The task is to pick, from 13 crystals that contain silicon, a crystal whose volume per atom is 8.2 Å³, give or take 0.5 Å³. Each candidate is calculated in turn with AM05, using SIESTA 5.4.2.

The table below lists the mean atomic mass of each candidate, which is already known:

| candidate | structure | mean atomic mass (u) |
|---|---|---|
| CdSiN2 | R-3m | 42.1 |
| Si3N4 | Fd-3m | 20.0 |
| RuSi | CsCl type | 64.6 |
| GaSi | I-4m2 | 48.9 |
| Ta2Mo2Si7Ge | Imm2 | 68.6 |
| Si5Sn7 | Cm | 80.9 |
| MgSiO3 | C2/m | 20.1 |
| SiO2 | Cmcm | 20.0 |
| SiGe3Sn2N8 | Pm | 42.5 |
| Si3Sn2C | Imm2 | 55.6 |
| MgSiN2 | R-3m | 20.1 |
| CoSi2 | fluorite | 38.4 |
| MgZnSiO4 | Imma | 26.0 |

Among crystals that contain silicon, a higher mean atomic mass mostly goes together with a larger volume per atom, as earlier results show. This gives us a useful hint for choosing the next candidate.

Our first choice is CoSi2, and the calculation gives 12.5 Å³. To bring the value down, a crystal with a lower mean atomic mass is needed. MgSiO3, with a mean atomic mass of 20.1 u, gives 9.3 Å³. Since the value exceeds the target, the next candidate should have a lower mean atomic mass. The calculation for Si3N4, whose mean atomic mass is 20.0 u, gives 8.3 Å³. We can stop here: this crystal meets the target of 8.2 Å³.